## Reaching a set lattice parameter c in Al4As3N (Amm2) by changing the pressure

For Al4As3N (Amm2), which pressure brings the lattice parameter c to 10.5770 Å, within 0.0100 Å? We calculate it with r2SCAN, using VASP 6.6.1. Only 0, 2, 4, 6 and 8 GPa are possible settings for a run here.

At 0 GPa the result is 10.6601 Å.

The value so far is too high. Since pressure usually shortens the lattice parameters, the next setting to try is 4 GPa, and it gives 10.5127 Å.

A straight line through the last two runs reaches the target at about 2.3 GPa. The nearest available setting is 2 GPa, and it gives 10.5823 Å.

That is inside the tolerance. No further runs are needed.